## Which strain along [11-20] under uniaxial stress gives MgSnO3 (R32) the required band gap

LDA calculations in CP2K locate the strain along [11-20] under uniaxial stress that gives MgSnO3 (R32) a band gap of 2.347 eV, within 0.009 eV. We can run calculations only at -2.4, -1.2, 0, +1.2 and +2.4 %.

A first calculation at 0 % returns 2.421 eV. The value exceeds the target. A single run gives no direction, so we try −2.4 % next and get 2.452 eV. That moves away from the target, so we switch to +1.2 % on the other side and get 2.350 eV. This is close enough to 2.347 eV to meet the tolerance, so no further runs follow.

The table below gives the full sequence of runs, in the order in which we made them.

```
strain (%)  band gap (eV)
0                   2.421
−2.4                2.452
1.2                 2.350
```